In this example, runs with PET-MAD-S 1.6 in UPET are made at different settings of biaxial strain in the (0001) plane until the mean nearest-neighbour distance of MgZnSe2 (R3m) lies within 0.001 Å of 2.479 Å. Runs can be carried out at -0.75, 0, +0.75 and +1.5 %, and at no other setting.

At 0 %, the starting point, the result is 2.486 Å. So far the value is too high. It is known that stretching a crystal usually moves its atoms apart. The search therefore moves to -0.75 %, with the result 2.479 Å. Since this value is within the tolerance, no further run is needed. In total, the search took two runs.